A target minimum direct gap among crystals of three elements

Aim: among 11 crystals of three elements, find one with a minimum direct gap of 4.00 eV, within 0.20 eV. Candidates are calculated one by one with mBJ in VASP. Geometries come from an earlier relaxation with PBE. Known in advance for every candidate is its mean atomic mass, given here.

| candidate | mean atomic mass (u) |
|---|---|
| Sc5InN6 (Cmmm) | 35.30 |
| Cu2PbO2 (I4_1/amd) | 73.26 |
| ScSbO4 (Cmmm) | 38.45 |
| ZrHfO4 (P4/mmm) | 55.62 |
| MgZn2O3 (Imm2) | 33.84 |
| Ga5As2P3 (I-4m2) | 59.14 |
| GaIn5N6 (P3m1) | 60.66 |
| Mg4CdSe5 (I-4m2) | 60.45 |
| LiGaO2 (Pna2_1) | 27.17 |
| TiGeO3 (Amm2) | 33.70 |
| KYF4 (R-3m) | 34.00 |

Earlier results suggest a rule for crystals of three elements. Those with a higher mean atomic mass mostly show a smaller minimum direct gap, and the next candidate is picked accordingly. Sc5InN6 is calculated first and gives 1.51 eV. That is too low, so next comes a crystal with a lower mean atomic mass: LiGaO2, at 27.17 u. It gives 5.28 eV. Linear estimate from the last two results: a mean atomic mass of about 29.93 u. The closest remaining candidate is TiGeO3, at 33.70 u. It gives 2.54 eV. The search ended without a match. The results so far and the rule guiding the search put the mean atomic mass of the wanted crystal between 27.17 u and 33.70 u. No untried candidate falls in that range. The closest result was that of LiGaO2, at 5.28 eV.